## Target density for Ta2NbCN2 (Pm): search over strain along [010] under uniaxial stress

The strain along [010] under uniaxial stress is sought at which Ta2NbCN2 (Pm) has a density of 11.444 g/cm³, to within 0.008 g/cm³. The density is calculated with PBE using VASP. Runs can be performed at 0, +0.75, +1.5 and +2.25 %, and at no other setting.

A first calculation at +0.75 % gives 11.551 g/cm³. It is known that stretching a crystal usually lowers its density. As the value was too high, the search moved to +2.25 %, and the result was 11.443 g/cm³. This is within the tolerance, and the search was stopped after two runs.